# Screening crystals of four elements by band gap

The task is to pick from 13 crystals of four elements the one whose band gap is 1.854 eV, to within 0.100 eV. Each candidate in turn is calculated with vdW-DF-cx, using SIESTA. Before these calculations, each structure was relaxed with PBEsol. As a guide, here is the known mean atomic mass of every candidate.

| candidate | structure | mean atomic mass (u) |
|---|---|---|
| In4As2PN | R3m | 81.8 |
| KLaSn2O6 | P4/mmm | 51.1 |
| MgZn2CdS4 | R3m | 49.5 |
| Rb2MnAgF6 | Fm-3m | 44.8 |
| Cs2Sn2Br3Cl3 | P4mm | 84.9 |
| BaSrTi2O6 | Cm | 41.7 |
| Y2SiGeO7 | Cm | 35.5 |
| Nb3SnPb2O9 | P-3m1 | 63.7 |
| La2ScAlO6 | P4/mbm | 44.6 |
| CuAg3Au2Sn2 | Pm | 127.3 |
| PdPt3Si2Ge2 | Pm | 111.6 |
| Li2TaNbO6 | R3 | 38.4 |
| Fe2Co6NiSi3 | I4/mmm | 50.7 |

For crystals of four elements, earlier results show that a higher mean atomic mass mostly goes with a smaller band gap. This guides the choice.

The first candidate is In4As2PN. Its band gap comes out as 0.000 eV.

The result falls short of the target, so a lower mean atomic mass is needed. MgZn2CdS4 has 49.5 u and gives 1.838 eV.

This is the crystal we looked for.